Which of 11 crystals of space group Pnma that contain oxygen has a band gap of 2.8 eV, within 0.1 eV? To find out, we calculate the band gap with LDA in CP2K 2026.2, one candidate at a time. Previous calculations provide a starting point: the mean nearest-neighbour distance of each candidate, shown here.

```
candidate  mean nearest-neighbour distance (Å)
AlPO4                                    1.574
InBiO3                                   2.172
GaPO4                                    1.589
SnSO4                                    1.617
InPO4                                    1.623
CdSnO3                                   2.083
LaInO3                                   2.195
LaScO3                                   2.129
MgTiO3                                   1.953
MgSiO3                                   1.826
MgGeO3                                   1.906
```

Previous results give us a rule of thumb for crystals of space group Pnma that contain oxygen. When their mean nearest-neighbour distance is larger, their band gap is mostly smaller, and this guides the choice. First up is InPO4, and its band gap is 3.0 eV. The value lies above the target. A crystal with a larger mean nearest-neighbour distance should help, so MgSiO3 (1.826 Å) is next, giving 6.0 eV. So MgSiO3 went the wrong way. The rule of thumb does not always hold, and the mean nearest-neighbour distance is only part of the picture. Because the result was too high, the search turned to a larger mean nearest-neighbour distance. LaInO3, with a mean nearest-neighbour distance of 2.195 Å, gave 2.8 eV. With this result, the search is over: this is the crystal we wanted, found after three runs.